# Which biaxial strain in the (0001) plane gives GaBO3 (R-3c) the effective electron mass we want?

At which biaxial strain in the (0001) plane does the effective electron mass of GaBO3 (R-3c) reach 0.583 mₑ, within 0.005 mₑ? I answer this with PBE calculations in VASP. I can only run the calculations at -3, -1.5, 0, +1.5 and +3 %, so the answer must be picked from these settings.

I start at 0 % and get 0.535 mₑ. The value is below the target. With a single run I cannot tell the direction, so I try −3 % next and get 0.584 mₑ. The result lies within the tolerance, so I am done after two runs.